## Finding the strain along [100] under uniaxial stress that gives Hf2NbIrO8 (Cmm2) a chosen transverse strain

The strain along [100] under uniaxial stress is adjusted until the transverse strain of Hf2NbIrO8 (Cmm2) lies within 0.04 % of 0.45 %. Each run uses PET-OMat-S as implemented in UPET 0.3.1. The search is restricted to -2.4, -1.2, +1.2 and +2.4 %, since runs are possible at these settings alone.

A first calculation is made at +1.2 %. It yields -0.18 %. The last result was too low. The correction follows from the fact that a crystal that is stretched in one direction usually shrinks across it. The next run was made at -1.2 %. This gave 0.20 %. A linear estimate puts the target at roughly -2.8 %. The nearest setting, -2.4 %, gives 0.42 %. The target was 0.45 %, and this result lies within the tolerance. The search therefore ends.